# Picking a crystal from crystals that contain beryllium by its density

Using LDA in VASP 6.6.1, we calculate the density of 9 crystals that contain beryllium one by one until a value of 5.7 g/cm³, within 0.1 g/cm³, turns up. The table below gives the known mean atomic mass of every candidate.

```
candidate           mean atomic mass (u)
BeSe (NiAs type)                   43.99
BeSO4 (I-4)                        17.51
Be2TeSe (Cm)                       56.15
Hf2Be2AlSb (P-6m2)                 87.29
BeCd2Se3 (Cc)                      78.46
MgBe2P2 (P-3m1)                    20.86
BeCd3Hg3S7 (R3m)                   83.75
BeS (zinc blende)                  20.54
BePbS2 (R3m)                       70.08
```

Among crystals that contain beryllium, a higher mean atomic mass has mostly gone with a higher density in earlier results, and this guides which candidate we try.

We start with BePbS2. Its density comes out as 5.5 g/cm³. The result is below the target, which points to a crystal with a higher mean atomic mass. For BeCd2Se3, with a mean atomic mass of 78.46 u, the value obtained is 5.7 g/cm³. This is the crystal we were looking for, so the search ends here.